**Which pressure gives Zr2HfGeO8 (P-4m2) the desired mean nearest-neighbour distance**

We ask at which pressure the mean nearest-neighbour distance of Zr2HfGeO8 (P-4m2) reaches 1.994 Å, within 0.001 Å. PBEsol calculations in VASP 6.6.1 answer this. Calculations are available only at 0, 4, 8, 12 and 16 GPa.

The first run, at 4 GPa, gives 2.003 Å. The value so far is too high. Since pressure usually brings the atoms closer together, the next run uses 12 GPa. It gives 1.994 Å. It matches the target of 1.994 Å within the tolerance. No further runs are needed.